**Searching among crystals of space group I-42m that contain phosphorus for a given maximum zone-centre phonon frequency without LO shift**

This section seeks, among 10 crystals of space group I-42m that contain phosphorus, a crystal whose maximum zone-centre phonon frequency without LO shift equals 350 cm⁻¹ to within 8 cm⁻¹, with each candidate calculated in turn using PBEsol as implemented in VASP. Previous calculations supply the volume per atom of all candidates considered here, which are listed in the following table.

| candidate | volume per atom (Å³) |
|---|---|
| RbAg2PS4 | 22.41 |
| Ga4SbAs2P | 23.30 |
| Al2GaInP4 | 21.46 |
| KAg2PS4 | 21.88 |
| Ga3InP4 | 21.30 |
| In4GeP2Te | 28.61 |
| NaAg2PS4 | 21.65 |
| B4Sb2AsP | 15.09 |
| In4BiP3 | 28.07 |
| In4AsP3 | 26.08 |

Previous results for crystals of space group I-42m that contain phosphorus suggest an opposing trend: where the volume per atom is larger, the maximum zone-centre phonon frequency without LO shift is mostly lower, and the search draws on this.

The first crystal calculated is RbAg2PS4, which gives 513 cm⁻¹.

Because the value exceeds the target, In4BiP3 is tried next, since its volume per atom of 28.07 Å³ is larger. It returns 312 cm⁻¹.

A straight line through the last two results puts the target at a volume per atom of about 27.00 Å³. Among the remaining candidates, In4AsP3 comes nearest, with 26.08 Å³, and it gives 325 cm⁻¹.

The result lies below the target, so the next candidate should have a smaller volume per atom. This is Ga4SbAs2P, whose volume per atom is 23.30 Å³, and it yields 347 cm⁻¹.

It follows that this is the crystal being looked for, found after four runs.